**Matching a desired electronic permittivity within crystals that contain tantalum**

A crystal with an electronic permittivity of 6.1, within 0.1, is sought among 14 crystals that contain tantalum. One candidate at a time is calculated with r2SCAN in the unnamed plane-wave code.

Earlier calculations provide the band gap for every candidate. The following table collects these values.

| candidate | band gap (eV) |
|---|---|
| BaCaScTaO6 (F-43m) | 3.7 |
| K3TaO8 (I-42m) | 3.9 |
| Ta2ZnCd3N6 (C2/m) | 1.4 |
| TaNbV2O10 (Pm) | 2.1 |
| TaCu3SeS3 (R3m) | 2.0 |
| TaNbAg2O6 (R-3) | 1.9 |
| Ba2TaAlO6 (Fm-3m) | 4.1 |
| LiTaCu2S4 (P-42m) | 2.1 |
| KTaO3 (cubic perovskite) | 2.6 |
| Ba4Ta2O9 (P6_3/m) | 4.6 |
| K2TaNbO6 (Fm-3m) | 2.2 |
| YTa3O9 (Pnma) | 3.3 |
| ScTaO4 (Cmc2_1) | 4.2 |
| Ta2O5 (I4/mmm) | 2.1 |

For crystals that contain tantalum, earlier results link the band gap to the electronic permittivity. Those with a larger band gap mostly have a lower electronic permittivity. The search makes use of this trend.

The first calculation, for ScTaO4, gives 4.5.

The result is below the target. A smaller band gap is chosen next: YTa3O9, with 3.3 eV, which gives 5.1.

A straight line through the last two results puts the target at a band gap of about 1.8 eV. Of the remaining candidates, TaNbAg2O6 comes nearest, with 1.9 eV. It gives 6.5.

A linear estimate gives a band gap of about 2.3 eV. Among the remaining candidates, K2TaNbO6 comes closest at 2.2 eV. It gives 5.3.

A linear estimate from the last two results places the target near a band gap of 2.0 eV. The closest remaining candidate is TaCu3SeS3, at 2.0 eV, which gives 6.0.

With 6.0, TaCu3SeS3 meets the target of 6.1. The search took five runs.